For Cr4AlCuS8 (F-43m), the biaxial strain in the (001) plane is varied until the mean nearest-neighbour distance equals 2.326 Å within 0.001 Å. Each run is a PBE calculation in the unnamed code. The set of permitted settings is -1.5, -0.75, 0, +0.75 and +1.5 %. Runs outside this set are not possible.

A first calculation at -0.75 % returns 2.314 Å.
Stretching a crystal usually moves its atoms apart. With the value too low, this points to 0 % as the next setting. Result: 2.321 Å.
A straight line through the last two runs reaches the target at about +0.54 %. The nearest available setting is +0.75 %, which gives 2.326 Å.
This satisfies the tolerance, so no further runs are needed. Total: three runs.